Searching crystals of space group Cmmm that contain palladium for a chosen maximum zone-centre phonon frequency without LO shift

The search covers 11 crystals of space group Cmmm that contain palladium. Its aim is a maximum zone-centre phonon frequency without LO shift of 141 cm⁻¹, within 3 cm⁻¹. Each step is one calculation with EAM in LAMMPS. Each candidate has a mean nearest-neighbour distance from earlier calculations. These values are collected in the table.

```
candidate,mean nearest-neighbour distance (Å)
Fe2PdPt,2.62
Co3Pd,2.59
CuPd3,2.71
Fe2Ni9Pd,2.49
Co2NiPd,2.58
Au7Pd,2.85
Ni5Pd2Pt,2.56
Fe4Co5Pd,2.45
FeCoPd2,2.64
Ni2PdPt,2.60
FePd3,2.70
```

For crystals of space group Cmmm that contain palladium, the mean nearest-neighbour distance and the maximum zone-centre phonon frequency without LO shift tend to move in opposite directions. A larger mean nearest-neighbour distance usually means a lower maximum zone-centre phonon frequency without LO shift. The search uses this pattern.

1. The first candidate is Ni5Pd2Pt. Its maximum zone-centre phonon frequency without LO shift comes out as 270 cm⁻¹.
2. This is above the target. The next candidate should have a larger mean nearest-neighbour distance. The choice is CuPd3 (2.71 Å), which gives 232 cm⁻¹.
3. The value is too high. The search moves to a larger mean nearest-neighbour distance. For Au7Pd, with 2.85 Å, the result is 143 cm⁻¹.

This result meets the target of 141 cm⁻¹. The search ends with this crystal.